To find which of 8 crystals of space group I-4 has an effective hole mass of 0.52 mₑ within 0.01 mₑ, candidates are calculated one at a time with LDA in CP2K 2026.2. For each candidate, the band gap is already known from earlier calculations:

| candidate | band gap (eV) |
|---|---|
| Si4Ge5Sn | 0.5 |
| Si4SnC5 | 1.6 |
| Si4PbC5 | 1.8 |
| LaYV2O8 | 2.7 |
| AlGaAg2S4 | 1.3 |
| Mg2SiGeAs4 | 1.2 |
| Si4GeC5 | 1.5 |
| Zn2SiGeP4 | 1.1 |

In earlier results for crystals of space group I-4, band gap and effective hole mass have mostly risen together, a larger band gap going with a larger effective hole mass. This helps decide which candidate to try.

For the first candidate, Si4GeC5, the result is 0.49 mₑ.

Since the value is too low, the search turns to a larger band gap, choosing Si4SnC5 (1.6 eV). It gives 0.50 mₑ.

That is too low, so a crystal with a larger band gap comes next: Si4PbC5, whose band gap is 1.8 eV. It gives 0.51 mₑ.

This crystal is the one that was looked for, so the search ends after three runs.